Finding a crystal with a set elastic constant C11 among crystals of space group P3m1

Runs with PBE in VASP are used to find a crystal with an elastic constant C11 of 89.4 GPa, within 10.0 GPa. There are 14 crystals of space group P3m1 to choose from, and they are calculated one at a time. Previous calculations provide the volume per atom of all candidates. The table below lists them.

```
candidate    volume per atom (Å³)
Mg2Cd2TeSe3                30.084
Ga2InSbP2                  25.663
LuY2Ni3Sb3                 21.144
ZnCd2HgSe4                 28.491
Zn4TeSeS2                  23.281
AlWCN                      12.005
HgSiAsN                    19.355
K2Sn2SbAs                  35.329
LaLuSO2                    21.935
SiGe2                      22.537
ZrWGe                      18.938
CaTiSeO2                   15.194
YScGaN3                    11.989
MgZn2Te2Se                 28.946
```

Among crystals of space group P3m1, a larger volume per atom mostly goes with a lower elastic constant C11. The search uses this to pick candidates.

A first calculation for ZnCd2HgSe4 yields an elastic constant C11 of 65.7 GPa. This result is too low. A crystal with a smaller volume per atom is therefore next. This is Zn4TeSeS2, with a volume per atom of 23.281 Å³. It gives 95.4 GPa. The tolerance is met. The search ends after two runs.